Which share of F replaced by Cl gives CaF2 (fluorite) the lattice parameter a we want

Goal: find the share of F replaced by Cl at which the lattice parameter a of CaF2 (fluorite) is 6.30 Å, give or take 0.06 Å. The calculations are done with PBEsol in VASP. Only a fixed set of settings is available for runs, namely 0, 12.5, 62.5, 75 and 100 %.

We start at 12.5 % and get 5.62 Å.

That is too low, and from one run we cannot tell which way to go, so the second run is at 62.5 %. It gives 6.27 Å.

This is close enough to the target of 6.30 Å, which ends the search after two runs.